Of 10 crystals of four elements, the aim was to identify one with a volume per atom of 30.66 Å³, to within 0.20 Å³. The volume per atom was obtained with SevenNet-l3i5 in SevenNet, candidate by candidate. For all candidates, the mean atomic mass had already been established. It is listed below.

| candidate | structure | mean atomic mass (u) |
|---|---|---|
| Ba2LaTaO6 | C2/m | 69 |
| Sr2PrSbO6 | Fm-3m | 53 |
| TaInS2O2 | Cmmm | 65 |
| Zr2HfTiO8 | Pmm2 | 45 |
| Na2TaNbO6 | R-3 | 42 |
| Mg2TiSn3O10 | Cm | 38 |
| LiMg2In2Ni3 | P-4m2 | 58 |
| LuYV2O8 | I-4 | 41 |
| CsLaTi2Te6 | P-6m2 | 113 |
| ZrHfTi2O8 | I-4 | 41 |

Earlier results for crystals of four elements showed that those with a higher mean atomic mass mostly had a larger volume per atom, and this guided the choice of candidates. The search began with Na2TaNbO6, which gave 12.31 Å³. To bring the value up, the search moved to a higher mean atomic mass: CsLaTi2Te6, with 113 u, gave 30.69 Å³. It was thus the crystal the search had aimed at, and no further candidates were examined.